# Searching among crystals that contain nitrogen for a given minimum direct gap

Task: among 13 crystals that contain nitrogen, find one with a minimum direct gap of 2.763 eV ± 0.100 eV. Each candidate is calculated separately with GLLB-SC in GPAW. All crystal structures had been relaxed with PBEsol before these calculations. For all candidates, the mean atomic mass is known in advance:

```
candidate,structure,mean atomic mass (u)
SrZrN2,R-3m,52
YSc5InN7,Cm,38
Hf3Si3N8,R3,52
ZrTiN2O,Cm,37
AlB3N4,P3m1,14
ScAlGa2N4,P-42m,33
Sc2InN3,Cmcm,41
SiGe4SnN8,R3m,39
HfSnN2,Ima2,81
Si2GeN4,Imma,26
GaInN2,Pmc2_1,53
InAlN2,R3m,42
Sc2AlN3,C2/c,26
```

Among crystals that contain nitrogen, a higher mean atomic mass has mostly gone with a smaller minimum direct gap in earlier results, and the search uses this.

1. First run: Si2GeN4, giving 3.688 eV.
2. The result is above the target. We move to a higher mean atomic mass and take YSc5InN7 (38 u), which gives 2.377 eV.
3. From the last two results, a linear estimate puts the target near a mean atomic mass of 34 u. The next candidate is therefore ScAlGa2N4, with 33 u. It gives 4.578 eV.
4. A straight line through the last two results puts the target at a mean atomic mass of about 37 u. Nearest among the rest is ZrTiN2O (37 u), which gives 2.848 eV.

This is the crystal that was looked for. Total: four runs.